This search aimed to find, among 9 crystals that contain titanium, one whose net spin moment per atom came within 0.01 μB of 0.16 μB. Each candidate was calculated in turn with TPSS using VASP.

Values of the mean nearest-neighbour distance for all candidates came from earlier calculations and are shown below.

```json
[
  {"candidate": "TiTaCN", "structure": "P-6m2", "mean nearest-neighbour distance (Å)": 2.203},
  {"candidate": "SrTi3O6", "structure": "R32", "mean nearest-neighbour distance (Å)": 2.020},
  {"candidate": "TiNbVN3", "structure": "Imm2", "mean nearest-neighbour distance (Å)": 2.102},
  {"candidate": "TiAu", "structure": "CsCl type", "mean nearest-neighbour distance (Å)": 2.816},
  {"candidate": "TiAg3", "structure": "Cu3Au type", "mean nearest-neighbour distance (Å)": 2.911},
  {"candidate": "HfTiTaNbO8", "structure": "Cmm2", "mean nearest-neighbour distance (Å)": 2.025},
  {"candidate": "TiCu3", "structure": "Cu3Au type", "mean nearest-neighbour distance (Å)": 2.646},
  {"candidate": "TiNbCrN3", "structure": "Imm2", "mean nearest-neighbour distance (Å)": 2.092},
  {"candidate": "TiCoNiIr", "structure": "Pmmm", "mean nearest-neighbour distance (Å)": 2.600}
]
```

In selecting candidates, I relied on the trend found earlier for crystals that contain titanium: those with a larger mean nearest-neighbour distance mostly showed a larger net spin moment per atom.

The first candidate was TiAg3, whose net spin moment per atom came out as 0.54 μB.

The value exceeded the target, and HfTiTaNbO8, whose mean nearest-neighbour distance of 2.025 Å was smaller, was calculated next. It gave 0.17 μB.

This was the crystal that had been sought, and the search ended there.